### Looking through films that contain indium for a given ionisation energy

Goal: an ionisation energy of 6.4 eV, within 0.1 eV, among 8 films that contain indium. The ionisation energy comes from PBE+D3 calculations in CP2K, one candidate at a time. The crystal structures had been relaxed with PBE before these calculations.

Earlier calculations provide the band gap for all candidates, listed here.

| candidate | crystal structure | film | band gap (eV) |
|---|---|---|---|
| GaInAsP(010) | Cm | 10.3 Å | 1.07 |
| Al5Ga5In5Sb6As9(010) | – | 10 Å, Sb at the surface | 0.28 |
| Al4InN5(10-10) | – | 14 Å, In at the surface | 0.75 |
| GaInSbP(11-20) | R3m | 6.4 Å | 0.23 |
| AlInS3(10-10) | R-3 | 3.7 Å | 1.92 |
| GaInSb2(11-20) | P3m1 | 4.5 Å | 1.34 |
| In2S3(10-11) | R-3c | 8.2 Å | 1.40 |
| AlInO3(11-20) | R3c | 10.4 Å | 1.72 |

For films that contain indium, those whose band gap is larger have mostly had an ionisation energy that is higher as well, according to earlier results. That guides which candidate comes next. The calculation for GaInAsP(010), the first candidate, gives 5.2 eV. Since the value is too low, a larger band gap is needed. AlInS3(10-10) has 1.92 eV and gives 6.4 eV. This is the crystal that was looked for, so the search ends here.